Calculations with rev-vdW-DF2 in VASP 6.6.1 were used to determine the share of Cl replaced by Br at which the volume per atom of CoCl3 (P6_3/mcm) reaches 23.8 Å³, within 0.2 Å³. No settings other than 0, 16.7, 66.7, 83.3 and 100 % were considered in the calculations.

At 83.3 %, the first run yields 24.6 Å³. As the value is too high and a single run gives no direction, a further run at 100 % is required. It gives 25.2 Å³. A straight line through the last two runs reaches the target at about 61 %. The nearest available setting is 66.7 %, which gives 23.9 Å³. The target 23.8 Å³ is thereby reached within the tolerance, and no further runs were made.